The task was to find, by calculation with MEAM in LAMMPS, the pressure at which Pb (fcc) has a density of 11.61 g/cm³ within 0.04 g/cm³. Keep in mind that we can run it at 0, 1, 2 and 4 GPa, and at no other setting.

The first run, at 2 GPa, gave 11.82 g/cm³. The value so far is too high. Since pressure raises the density, the next setting belongs on the side that corrects this, so I tried 1 GPa, which gives 11.59 g/cm³.

This result is close enough to 11.61 g/cm³, so no further runs are needed. The search took two runs in total. Interpolating between the runs, exactly 11.61 g/cm³ would be reached at about 1.09 GPa.